# Pressure and the maximum atomic spin moment of NiCu2Se3 (P-6m2)

The task is to find the pressure at which NiCu2Se3 (P-6m2) has a maximum atomic spin moment of 0.309 μB, to within 0.003 μB. Calculations with rVV10, run in the unnamed plane-wave code, are used for this. Structural relaxation preceded the calculations and was done with PBE. The admissible settings are 0, 1.5, 3, 4.5 and 6 GPa, and no values between them are computed.

A first calculation at 0 GPa gives 0.384 μB. An extreme setting was used first, and the value it produced is above the target. Because no setting lies further out, the search proceeds inward to 1.5 GPa, which gives 0.359 μB. A straight line through the last two runs reaches the target at about 4.5 GPa. The nearest available setting is 4.5 GPa, which gives 0.319 μB. The direction was right, but the value is still short of the target. A run further along, at 6 GPa, gives 0.302 μB. The target of 0.309 μB falls between the results of two adjacent settings, 4.5 GPa and 6 GPa. Both miss the tolerance. The nearer result belongs to 6 GPa and is 0.302 μB. On a straight line between the two results, the target is reached at about 5.4 GPa.

The table below lists all runs described above, in the order in which they were made.

```
pressure (GPa)  max. spin moment of an atom (μB)
0                                          0.384
1.5                                        0.359
4.5                                        0.319
6                                          0.302
```